# Finding the pressure at which Sn5Te2SeS2 (I4mm) has the desired lattice parameter c

For Sn5Te2SeS2 (I4mm), the pressure is sought at which the lattice parameter c equals 31.043 Å to within 0.100 Å. The calculations use PET-OMat-S in UPET 0.3.1. Runs may be made at 0, 1.5, 3, 4.5 and 6 GPa. No other settings are possible.

The first run, at 0 GPa, gives 31.411 Å.
The value obtained is too high. Physically, pressure usually shortens the lattice parameters. The search accordingly proceeds to 1.5 GPa, with a result of 30.828 Å.
Neither 0 GPa nor 1.5 GPa gives a result within the tolerance, although the target of 31.043 Å lies between them and no setting exists between the two. Of these, 1.5 GPa is closer, with 30.828 Å. By a straight line between the two results, the target would be reached at about 0.9 GPa.